The goal is the strain along [010] under uniaxial stress at which Al4AsP3 (Cm) has a band gap of 1.42 eV, to within 0.02 eV. Runs use r2SCAN in GPAW 26.7.0. Settings available for runs: -3.6, -2.4, -1.2 and 0 %. Intermediate values are not covered.

The first run, at 0 %, gives 1.81 eV. -1.2 % is tried next and gives 1.69 eV. It was the only direction left, because the first run used an extreme setting and its value was too high.

From a linear estimate the target lies at about -3.9 %. Running at the nearest setting, -3.6 %, yields 1.43 eV. This matches the target of 1.42 eV within tolerance. The search stops after three runs.